Which biaxial strain in the (0001) plane brings the band gap of KZnP (P6_3/mmc) to 0.81 eV, within 0.01 eV? Calculations with PBE, done in VASP, settle this. Calculations can be done at -1, 0, +1 and +2 % and at no other setting.

The first run, at 0 %, gives 0.84 eV. The result lies above the target. A second run at +1 % is needed to find the direction. It gives 0.81 eV. This is close enough. The search stops.